It is to be found which of 12 crystals of space group P6_3/mmc reaches a minimum direct gap of 0.485 eV to within 0.100 eV. For this, PBE calculations in GPAW are run on one candidate at a time. The crystal structures had been relaxed with PBEsol before these calculations were made. The mean atomic mass of each candidate is already known and is listed below.

| candidate | mean atomic mass (u) |
|---|---|
| Zn2In2O5 | 49 |
| RbYTe2 | 107 |
| CuBr | 72 |
| LuYO3 | 62 |
| YAlO3 | 33 |
| InAgO2 | 64 |
| YScO3 | 36 |
| NaNbO2 | 37 |
| SrIn2P2 | 76 |
| K3Sb | 60 |
| Sc2GaN3 | 34 |
| Zn2Ga2O5 | 39 |

For crystals of space group P6_3/mmc, it is known from earlier results that a higher mean atomic mass mostly goes with a smaller minimum direct gap. Candidates are chosen with this in mind.

A first calculation was made for NaNbO2, giving 1.651 eV. That is too high, so the next candidate should have a higher mean atomic mass: K3Sb, with a mean atomic mass of 60 u. It gives 0.502 eV. Since this crystal meets the target, it is taken as the result of the search, which required two runs.